The task is to identify, from 10 crystals of space group P3m1, a crystal whose Fermi velocity equals 5.105 ×10⁵ m/s within 0.100 ×10⁵ m/s. I proceed candidate by candidate, calculating the Fermi velocity with PBEsol in VASP 6.6.1. From earlier calculations, the mean nearest-neighbour distance of each candidate is already known. I list these values in the following table.

<table>
<tr><th>candidate</th><th>mean nearest-neighbour distance (Å)</th></tr>
<tr><td>TiAlN2</td><td>1.922</td></tr>
<tr><td>CuRhSbAs</td><td>2.557</td></tr>
<tr><td>MgSiSb2</td><td>2.610</td></tr>
<tr><td>ZnHgSO</td><td>2.188</td></tr>
<tr><td>PdPtPbSb</td><td>2.737</td></tr>
<tr><td>TaNbSi</td><td>2.540</td></tr>
<tr><td>InAgTeO</td><td>2.356</td></tr>
<tr><td>CrWCN</td><td>2.081</td></tr>
<tr><td>MnNiAsBr</td><td>2.467</td></tr>
<tr><td>CdSnP2</td><td>2.503</td></tr>
</table>

To choose among the candidates, I rely on a trend seen in earlier results for crystals of space group P3m1: where the mean nearest-neighbour distance is larger, the Fermi velocity is mostly higher as well.

The first candidate is CrWCN, with a Fermi velocity of 3.523 ×10⁵ m/s.

The result is below the target. Moving to a larger mean nearest-neighbour distance, I took InAgTeO, at 2.356 Å, which gives 4.480 ×10⁵ m/s.

A linear estimate from the last two results places the target near a mean nearest-neighbour distance of 2.536 Å. The closest remaining candidate is TaNbSi (2.540 Å), which gives 5.160 ×10⁵ m/s.

TaNbSi meets the target of 5.105 ×10⁵ m/s with 5.160 ×10⁵ m/s, after three runs.